This report tracks a search: we vary the biaxial strain in the (0001) plane for HfMoN2 (P-6m2) until its volume per atom reaches 11.78 Å³ within 0.04 Å³, calculating with PBEsol in Quantum ESPRESSO. At present the workflow accepts just the settings -4.5, -3, -1.5 and 0 %.

We start at 0 % and get 12.36 Å³.
The last run leaves the value too high. It is known that stretching a crystal usually gives it more volume. Accordingly, the next run takes -3 %, giving 11.79 Å³.
This falls within the tolerance, which completes the search in two runs.